For LaGaO3 (R-3c), we seek the biaxial strain in the (0001) plane giving a band gap of 3.0 eV, with a tolerance of 0.1 eV, from PBEsol calculations carried out in the unnamed plane-wave code. Calculations are available only at 0, +1.2, +2.4 and +3.6 %.

We begin at 0 %, which gives 3.7 eV.

At the extreme setting the first result was too high, which leaves settings on one side only. The next run, at +2.4 %, gave 3.2 eV.

A straight line through the two most recent points meets the target near +3.4 %. The run at +3.6 %, the nearest possible setting, yields 3.0 eV.

This result lies within the tolerance, which ends the search after three runs.